Calculations at the PBEsol level in VASP were used to locate the biaxial strain in the (11-20) plane at which Ir3Ru4Re (P3m1) attains a density of 17.831 g/cm³, to within 0.030 g/cm³. Runs can be carried out only at -3, -2, -1 and 0 %, with no intermediate settings.

Starting at 0 %, we obtain 17.608 g/cm³. With the current value too low, the choice of the next setting follows from the fact that stretching a crystal usually lowers its density. Accordingly, −2 % is calculated next and yields 18.063 g/cm³. The linear estimate based on the last two runs is about −1.0 %, and the closest setting that can be used, −1 %, gives 17.841 g/cm³. Since this is within the tolerance, the search is complete after three runs.